The aim is to find, by calculation with MACE-MPA-0 in MACE, the share of Si replaced by As for which the distance to the site's neighbours of Ti3NbSi8 (Amm2) equals 2.6350 Å within 0.0010 Å. Calculations are available at 0, 3.12, 6.25 and 12.5 % and at no other settings.

A first calculation is made at 6.25 % and returns 2.6387 Å. The value exceeds the target, but one run alone does not reveal which way the setting should change. A second run at 0 % gives 2.5976 Å. The runs at 0 % and 6.25 % fall on either side of the target. Accordingly, the next run is placed at 3.12 %, and it yields 2.6330 Å. Although the results for the neighbouring settings 3.12 % and 6.25 % enclose the target of 2.6350 Å, both remain outside the tolerance. The best of them is 3.12 %, which gives 2.6330 Å. By linear interpolation the target would be reached at about 4.2 %.